To find which of 12 crystals that contain tungsten reached a maximum zone-centre phonon frequency without LO shift of 160.9 cm⁻¹, within 20.0 cm⁻¹, candidates were calculated singly with SevenNet-0 in SevenNet 0.13.0.

Each candidate's mean atomic mass was already available and is listed below.

```
candidate   structure  mean atomic mass (u)
TaW6             C2/m                   183
WS2             Fd-3m                    83
VWSiN            Pmm2                    69
Ti3WSi8          Amm2                    46
Zr3WSi2Ge2         Pm                    82
HfTiW2Si4          Pm                    88
NbWC           P4/nmm                    96
Co3Rh3WMo       P-4m2                    96
TaNbW2         P4/mmm                   160
MnFe4W         P6_3mc                    77
TaCo6W         P4/mmm                    90
HfTi2WO8         C2/m                    49
```

For crystals that contain tungsten, earlier results suggested that a higher mean atomic mass usually meant a lower maximum zone-centre phonon frequency without LO shift, so the search followed that lead. The calculation for WS2, the first candidate, gave 409.4 cm⁻¹. The value was too high, pointing to a higher mean atomic mass. The next candidate, TaNbW2 with 160 u, gave 172.6 cm⁻¹. This crystal met the target, and the search ended there.